# Dependence of the lattice parameter a of CsAlO2 (Fd-3m) on the share of O replaced by S and search for a target value

For CsAlO2 (Fd-3m), the share of O replaced by S is sought at which a lattice parameter a of 8.5550 Å is obtained, with a tolerance of 0.1000 Å. All runs were carried out with PBE in VASP. Runs can be carried out at 0, 25, 75 and 100 % and at no other settings.

The first calculation, at 25 %, gives 8.8142 Å. As the value is too high and one run gives no indication of the direction to take, the calculation is repeated at 75 %, yielding 9.7602 Å. A straight line through the last two results reaches the target at about 11 %. The nearest available setting, 0 %, gives 8.2071 Å. No setting was found within the tolerance. The target, 8.5550 Å, falls between the values for the neighbouring settings 0 % and 25 %, of which 25 % comes closest with 8.8142 Å. A straight line between them gives the target at approximately 14 %.

All runs described above are listed in the following table in the order in which they were performed.

| share replaced (%) | a (Å) |
|---|---|
| 25 | 8.8142 |
| 75 | 9.7602 |
| 0 | 8.2071 |